Our task is to locate the biaxial strain in the (001) plane that brings the volume per atom of CdHg4Te5 (I-4m2) to 33.23 Å³, within 0.07 Å³, by means of Stillinger-Weber calculations in LAMMPS. Only the settings -3.6, -2.4, -1.2 and 0 % may be used for runs. Intermediate values are not accessible.

At 0 %, the initial run gives 33.76 Å³. Because stretching a crystal usually gives it more volume, a result that is too high tells us on which side of the current setting to look. The next run uses −2.4 % and yields 33.08 Å³. Since the target is bracketed by the runs at −2.4 % and 0 %, the next run is at −1.2 %, between the two. It gives 33.42 Å³. Between the neighbouring settings −2.4 % and −1.2 % the result passes through the target value 33.23 Å³, but neither setting brings it within the tolerance. The best available choice is −2.4 %, which gives 33.08 Å³. A linear estimate between the two results places the target near −1.9 %.